Here I determine the pressure at which Li2NbBiO6 (R-3) reaches a minimum direct gap of 1.76 eV, within 0.01 eV, by calculation with PBE in VASP. Only the following settings can be computed: 0, 2, 4, 6 and 8 GPa.

Starting at 0 GPa, I get 1.54 eV.

I began with the setting at the end of the range. The value there is too low, so the remaining candidates all lie on one side, and I continue with 2 GPa, which gives 1.62 eV.

The straight line through the last two runs crosses the target at about 5.5 GPa. I therefore calculate at 6 GPa, the nearest setting, which yields 1.76 eV.

This satisfies the tolerance, so no further run is needed.